The task is to pick, from 10 films that contain iodine, one with an electron affinity of 4.196 eV, allowing 0.090 eV either way. The electron affinity of each candidate is calculated with LDA in GPAW 26.7.0, one at a time. Keep in mind that a different method, PBEsol, was used to relax the crystal structures before these calculations were done.

The table below lists the band gap for each candidate, taken from earlier calculations.

```
candidate      crystal structure                     film  band gap (eV)
BaSrI2F2(010)             P2_1/m                    9.1 Å           4.01
LiI(110)                       –  10 Å, Li at the surface           3.44
Li3Ag2I5(110)                  –  10 Å, Ag at the surface           1.59
Na2Li3I5(110)                  –  10 Å, Na at the surface           3.06
BiSI(010)                   Pnma                    8.3 Å           1.84
Rb2Tl3I5(110)                  –  15 Å, Rb at the surface           1.76
InI(010)                    Cmcm                   12.5 Å           1.39
Hg2AsI(11-20)                R3m                    9.0 Å           1.29
In2Tl3I5(110)                  –  15 Å, In at the surface           0.95
CsTlICl(110)                P4mm                    6.8 Å           3.17
```

Earlier results for films that contain iodine show that those with a larger band gap mostly have a smaller electron affinity. We used this to guide our choice of candidates.

We begin the search with InI(010) and obtain an electron affinity of 3.420 eV. Since we are below the target, we look for a smaller band gap. For In2Tl3I5(110) it is 0.95 eV, and the result is 4.237 eV. This is the crystal we were looking for, so the search ends here after two runs.